The density of GaInCuAgSe4 (I-4) is to be brought to 5.352 g/cm³, within 0.005 g/cm³, by adjusting the biaxial strain in the (100) plane. Each run is a PET-OMat-S calculation in UPET. Only the settings 0, +1, +2 and +3 % may be used for the runs.

Starting at 0 %, one obtains 5.455 g/cm³.

The last value was too high, and stretching a crystal usually lowers its density. Accordingly, +1 % is tried next and yields 5.418 g/cm³.

Linear estimation from the last two runs suggests +2.8 %. Taking the nearest available setting, +3 %, one obtains 5.353 g/cm³.

That result lies within the tolerance, and the search is complete.

Table of runs, in order of execution:

```
strain (%)  density (g/cm³)
0                     5.455
1                     5.418
3                     5.353
```